The task is to find, among 10 crystals of space group R32 that contain molybdenum, one with a lattice parameter a of 7.1383 Å, give or take 0.0600 Å. Each candidate is calculated in turn with PBEsol in GPAW.

The mean atomic mass of each candidate is known in advance, as the table shows:

```
candidate	mean atomic mass (u)
Ru5Mo3	99.15
W2MoN3	84.28
Cr3Ga2Mo3	72.91
Co5Mo3	72.81
Cr3Mo3Ge2	73.64
Mo3AsP2	70.79
Cr3Mo3Si2	62.50
Cr3Mo3Sn2	85.16
W5Mo3	150.88
Nb3Al2Mo3	77.57
```

The choice of candidates draws on a trend seen in crystals of space group R32 that contain molybdenum. There, a higher mean atomic mass mostly goes with a larger lattice parameter a.

The first calculation is for Mo3AsP2. It yields 5.6290 Å. The result is too low. The next pick is Ru5Mo3, with a higher mean atomic mass of 99.15 u. It returns 6.8017 Å. The result falls short. We turn to a crystal with a higher mean atomic mass: W5Mo3, at 150.88 u. Its result is 7.1000 Å. W5Mo3 meets the target with 7.1000 Å. That took three runs.